# Screening crystals of space group Fm-3m for a given maximum zone-centre phonon frequency without LO shift

This section asks which of 13 crystals of space group Fm-3m reaches a maximum zone-centre phonon frequency without LO shift of 698 cm⁻¹, to within 30 cm⁻¹. Candidates are calculated one by one with SevenNet-0 in SevenNet 0.13.0. Earlier calculations give the volume per atom of every candidate. These values are collected in the table below.

| candidate | volume per atom (Å³) |
|---|---|
| NaLaTi2O6 | 11.88 |
| Ba2RuSnO6 | 14.23 |
| TiRuPb2O6 | 12.60 |
| RbLi2BiI6 | 53.19 |
| SrHfRu2O6 | 12.12 |
| Mg2ZrHfO6 | 13.80 |
| NiW3 | 15.03 |
| Sc2TiAlO6 | 10.53 |
| Ce2ZrZnO6 | 13.52 |
| Mg2HfTiO6 | 12.36 |
| Ba2ZrTaO6 | 14.77 |
| Sr2InPO6 | 11.86 |
| Fe3Sn | 13.74 |

For crystals of space group Fm-3m, earlier results link volume per atom and maximum zone-centre phonon frequency without LO shift. Those with a larger volume per atom mostly have a lower maximum zone-centre phonon frequency without LO shift. This relation guides the choice. The search starts with NaLaTi2O6, which gives 828 cm⁻¹. Since the result is too high, NiW3 is chosen next for its larger volume per atom of 15.03 Å³. It yields 147 cm⁻¹. A straight line through the last two results puts the target at a volume per atom of about 12.48 Å³. Of the crystals left, TiRuPb2O6 comes nearest (12.60 Å³) and gives 734 cm⁻¹. Since the result lies above the target, a crystal with a larger volume per atom is taken next: Mg2ZrHfO6, at 13.80 Å³, which gives 921 cm⁻¹. The rule of thumb fails for Mg2ZrHfO6, whose result moved away from the target. The volume per atom does not determine everything. Since the result is too high, Ba2ZrTaO6 is chosen next for its larger volume per atom of 14.77 Å³. It yields 637 cm⁻¹. Since the result is too low, Ba2RuSnO6 is chosen next for its smaller volume per atom of 14.23 Å³. It yields 689 cm⁻¹. The target was 698 cm⁻¹, and this result lies within the tolerance. This crystal is therefore the one that was sought.